The question is which of 9 sheets that contain selenium reaches an ionisation energy of 5.81 eV, to within 0.05 eV. Each candidate is calculated separately with vdW-DF-cx, using SIESTA 5.4.2. The structures used here are not relaxed with the same method. They were relaxed earlier with PBE+D3(BJ).

The following table gives the band gap of the candidates, taken from earlier calculations.

```
candidate                     form  band gap (eV)
In2SeS                    2 layers          1.223
Ga3SeS2               single layer          2.348
Sb2Se3                single layer          0.898
Ga2TeSe                   2 layers          1.098
BiSbTeSe2             single layer          0.975
Sn5Se3S7              single layer          0.963
MoSeS                     2 layers          0.922
Sn2SeS3                   3 layers          1.152
Bi2Te2Se   turned 180°, Te over Te          0.771
```

Among sheets that contain selenium, a larger band gap mostly goes with a higher ionisation energy, as earlier results show. We use this to choose among the candidates.

Candidate 1 is Ga3SeS2, with a calculated ionisation energy of 6.01 eV. To lower the result, we choose a smaller band gap. The candidate In2SeS (1.223 eV) gives 5.78 eV. This result is within the tolerance, so this is the crystal being sought.